The question now is at which biaxial strain in the (001) plane the volume per atom of ZrZn4As2P2 (P4/mmm) reaches 19.12 Å³, to within 0.05 Å³. I answer it with PBEsol calculations in VASP. My calculations are limited to the following settings: -1, 0, +1 and +2 %.

I begin at -1 %, which gives 18.97 Å³.

I have a value that is too low. Because stretching a crystal usually gives it more volume, the next setting to try is 0 %, and it yields 19.24 Å³.

Between -1 % and 0 % there is no further setting to try, and the target 19.12 Å³ lies between their results. Neither result is within the tolerance. I take 0 % as the closest, giving 19.24 Å³, and estimate by a straight line that -0.4 % would hit the target.